# Matching of a target longitudinal speed of sound within a set of crystals that contain aluminium

Which of 15 crystals that contain aluminium has a longitudinal speed of sound of 6.70 km/s, to within 0.10 km/s, is determined by calculating one candidate after another with MACE-MPA-0+D3(BJ) in MACE 0.3.16.

The candidates are listed below together with their mean nearest-neighbour distance, taken from earlier calculations.

| candidate | mean nearest-neighbour distance (Å) |
|---|---|
| AlGa3InN5 (P2/m) | 2.11 |
| Al2InSi3C3N3 (P31m) | 1.86 |
| Al2GaInN4 (P-4m2) | 1.94 |
| Al2GaIn5Sb2P6 (Pm) | 2.50 |
| LuAl3O6 (Cm) | 1.83 |
| Zn2Al3GaO8 (R-3m) | 1.94 |
| YAlN2 (P-4m2) | 2.02 |
| Al2Ga5InSb2P6 (Pm) | 2.40 |
| ScAlIn2O6 (P-6m2) | 2.01 |
| BaHfAl2O6 (P4/mmm) | 2.00 |
| YAlGa2O6 (R3) | 1.95 |
| LaAlAu2O4 (C2/m) | 2.02 |
| GaAlP2 (Pmn2_1) | 2.36 |
| YScAl2O6 (R3) | 1.97 |
| Al4AsP3 (Amm2) | 2.37 |

In earlier results for crystals that contain aluminium, the mean nearest-neighbour distance and the longitudinal speed of sound mostly change in opposite directions. This relation, limited to crystals that contain aluminium, served as a guide in the search. The first candidate is Al2GaIn5Sb2P6, for which a longitudinal speed of sound of 4.57 km/s is obtained. With the result below the target, AlGa3InN5 is selected next for its smaller mean nearest-neighbour distance of 2.11 Å. This yields 7.25 km/s. This result is too high, so a crystal with a larger mean nearest-neighbour distance is taken next: GaAlP2, with a mean nearest-neighbour distance of 2.36 Å. It gives 6.74 km/s. This is within the tolerance of the target, 6.70 km/s, and this crystal is therefore identified as the one sought. The search ended after three runs.